Search among crystals of space group P3m1 for a target minimum direct gap

Among 10 crystals of space group P3m1, one with a minimum direct gap of 1.5 eV is sought. The tolerance is 0.1 eV. Calculations use LDA in PySCF 2.15.1 and cover one candidate per run. The calculations used structures relaxed earlier with PBE. For each candidate, the mean atomic mass is already known. It is given below.

| candidate | mean atomic mass (u) |
|---|---|
| ScAlInN3 | 38.1 |
| Si7SnC8 | 25.7 |
| Ga5InAs3P3 | 65.1 |
| LiAlO2 | 16.5 |
| LiLaO2 | 44.5 |
| SiGe | 50.4 |
| Si7PbC8 | 31.2 |
| LiGaO2 | 27.2 |
| Si7GeC8 | 22.8 |
| Al2InP3 | 43.6 |

Guide for the search: earlier results for crystals of space group P3m1. In these, the minimum direct gap is mostly smaller where the mean atomic mass is higher.

The first candidate is Si7SnC8. Its minimum direct gap comes out as 2.7 eV. Too high. The next pick is Al2InP3, whose mean atomic mass is higher, at 43.6 u. It gives 1.5 eV. This crystal matches the target of 1.5 eV. The search is complete after two runs.